Among 8 crystals of space group C2, we seek one whose effective electron mass equals 1.223 mₑ within 0.040 mₑ, evaluating the candidates one after another with PBEsol in VASP. Values of the band gap from earlier calculations are available for all candidates and appear in the table that follows.

| candidate | band gap (eV) |
|---|---|
| SiSe2 | 1.382 |
| TaNb3Ga4O16 | 3.145 |
| Mg2ZnCdW4O16 | 3.095 |
| ScGaSi2O7 | 4.147 |
| ScIn3Bi2N6 | 0.442 |
| CdAg2SiSe2S2 | 0.631 |
| Ge3SnSe8 | 1.240 |
| Zn3Si2GeP6 | 0.552 |

Earlier results for crystals of space group C2 show that those with a larger band gap mostly have a larger effective electron mass, and this guided the choice of candidates. We begin with Zn3Si2GeP6, which gives 0.202 mₑ. The result is below the target, so Mg2ZnCdW4O16, with a larger band gap of 3.095 eV, is calculated next and gives 2.101 mₑ. The value exceeds the target, so the next candidate has a smaller band gap. This is Ge3SnSe8, with 1.240 eV, and it gives 0.239 mₑ. Since the result lies below the target, we turn to a crystal with a larger band gap, namely SiSe2 (1.382 eV), which yields 0.472 mₑ. After four runs, no untried candidate remains with a band gap between 1.382 eV and 3.095 eV, which is the interval where the results and the guiding rule place the wanted crystal. Of the crystals computed, SiSe2 came closest, with 0.472 mₑ.